A wanted band gap among crystals of space group R3m

Among 11 crystals of space group R3m, which one comes to a band gap of 0.90 eV, within 0.09 eV? To find out, PBEsol+D3 calculations are run in SIESTA, one crystal at a time. Structural relaxation was done first, with PBE, and the calculations here were run on the resulting structures. Each candidate's mean atomic mass is known beforehand:

| candidate | mean atomic mass (u) |
|---|---|
| Zn4Te3Se | 90.4 |
| Ga4As3P | 66.8 |
| ZnCdO2 | 52.4 |
| Hg5Te2S3 | 135.4 |
| AlGa4Sb5 | 91.5 |
| GaAlSb2 | 85.1 |
| MgZnO2 | 30.4 |
| Mg4Zn3O7 | 29.0 |
| InAlN2 | 42.5 |
| Al3Ga2As2P3 | 46.3 |
| MgGa2O4 | 32.5 |

For crystals of space group R3m, earlier results suggest that mean atomic mass and band gap move in opposite directions: a higher mean atomic mass usually means a smaller band gap. This is how the candidates are chosen.

The first candidate is MgGa2O4, with a band gap of 2.23 eV.

Since the value lies above the target, we take GaAlSb2, whose mean atomic mass is higher at 85.1 u. Its result is 0.20 eV.

A linear estimate through the last two points gives a mean atomic mass of about 67.0 u. The remaining crystal closest to that is Ga4As3P, at 66.8 u. It comes out at 0.47 eV.

Through the last two results a straight line suggests a mean atomic mass near 37.7 u. InAlN2, at 42.5 u, is the nearest of the remaining candidates and gives 0.85 eV.

This crystal is the one that was looked for, so the search stops here.